Among 14 crystals of space group R3m, we look for one whose shear modulus comes to 16.26 GPa, allowing 4.00 GPa either way. We calculate the shear modulus with GFN1-xTB in tblite 0.8.0, one crystal at a time. Earlier calculations give us the mean nearest-neighbour distance of every candidate. These values are collected in the following table.

| candidate | mean nearest-neighbour distance (Å) |
|---|---|
| Si2Ge7Sn | 2.4871 |
| Ga2In3P5 | 2.4930 |
| SiGe4Sn5 | 2.5697 |
| Al4SbAsP2 | 2.3926 |
| B5As2P3 | 1.9927 |
| Al5As2P3 | 2.3963 |
| Ga2In5As3P4 | 2.5217 |
| Si3Ge4Sn3 | 2.5171 |
| Si2PbN4 | 1.9099 |
| Ga5As2P3 | 2.4534 |
| AlGa2In2P5 | 2.4342 |
| Si3Ge3SnC | 2.2069 |
| Al2In3P4N | 2.3861 |
| TaSi4C5 | 1.9408 |

Let us use what is already known about crystals of space group R3m. For these crystals, earlier results show that a larger mean nearest-neighbour distance mostly comes with a lower shear modulus, and this helps us decide which candidate to try. Our first choice is Al2In3P4N, and the calculation gives 26.68 GPa. Since the value exceeds the target, the next candidate should have a larger mean nearest-neighbour distance. The calculation for Ga5As2P3, whose mean nearest-neighbour distance is 2.4534 Å, gives 35.36 GPa. Against our expectation, Ga5As2P3 lands further from the target. This reminds us that the mean nearest-neighbour distance is not the whole story. We carry on with the search. To bring the value down, a crystal with a larger mean nearest-neighbour distance is needed. SiGe4Sn5, with a mean nearest-neighbour distance of 2.5697 Å, gives 18.58 GPa. This lies close enough to 16.26 GPa, so the search ends with this crystal after three runs.